# Tuning the mean nearest-neighbour distance of ZrTe5 (Cmcm) by strain along [100] under uniaxial stress

This entry tracks a search for the strain along [100] under uniaxial stress that brings the mean nearest-neighbour distance of ZrTe5 (Cmcm) to 2.895 Å, within 0.001 Å, using PET-OMat-S+D3(BJ) calculations in UPET 0.3.1. Calculations are available only at the following settings: 0, +1, +2 and +3 %.

At 0 %, the starting point, the result is 2.890 Å. The value so far is too low. Since stretching a crystal usually moves its atoms apart, the next setting to try is +1 %, which gives 2.892 Å.

The last step went the right way but not far enough, so the next run is at +2 %, further on. It gives 2.895 Å. That meets the target within the tolerance, which ends the search after three runs.